**Search among crystals that contain sodium for a given volume per atom**

The question is which of 8 crystals that contain sodium reaches a volume per atom of 32.5 Å³, within 0.8 Å³. Each candidate is calculated in turn, with r2SCAN in the unnamed code.

The mean atomic mass is already known for each candidate:

```
candidate,mean atomic mass (u)
NaNbO3 (C2/c),33
Na6AgAuO4 (Cmmm),42
BaNaZr2O6 (P4/mmm),44
Na4AlGaNi2F14 (C2/m),26
Na2Ag7P3 (C2/m),74
NaY2CuS4 (Cmcm),49
BaNaLaTeO6 (F-43m),52
NaBi2 (cubic Laves),147
```

The choice uses a trend seen before in crystals that contain sodium. Crystals of this kind with a higher mean atomic mass mostly have a larger volume per atom.

The first candidate, BaNaLaTeO6, gives 13.7 Å³. Too low. So the next candidate has a higher mean atomic mass. This is NaBi2, at 147 u. Result: 34.4 Å³. This is too high. The next choice is Na2Ag7P3, whose mean atomic mass is lower, at 74 u. It gives 29.4 Å³. Search ended. Based on the results so far and the search rule, the wanted crystal should have a mean atomic mass between 74 u and 147 u. No untried candidate lies in this range. The closest result was that of NaBi2, with 34.4 Å³.